Which of 9 crystals that contain sulfur has a band gap of 0.94 eV, within 0.03 eV? The band gap is calculated for one candidate at a time with r2SCAN+rVV10 in the unnamed plane-wave code. Before these calculations, the structures were relaxed with HSE06. The mean atomic mass of every candidate is already known. The table lists it.

```
candidate	structure	mean atomic mass (u)
Al3GaCd4As4S4	R3m	64.3
Y4Cu4SeS3O4	I4mm	53.1
YCuSO	P4/nmm	50.1
Y4Cu4Se3SO4	I4mm	58.9
AlGaCd2As2S2	Pm	66.9
GaCdAsS	R3m	72.3
AlCdAsS	R3m	61.6
Y2Cu2SeSO2	Imma	56.0
AlGa3Cd4As4S4	R3m	69.6
```

Among crystals that contain sulfur, a higher mean atomic mass has in earlier results mostly gone together with a smaller band gap. The search draws on this tendency.

Starting with Y4Cu4SeS3O4, we obtain 1.82 eV. The value lies above the target. A higher mean atomic mass is called for, and GaCdAsS, at 72.3 u, gives 0.93 eV. This meets the target of 0.94 eV within the tolerance. The crystal sought has been found after two runs.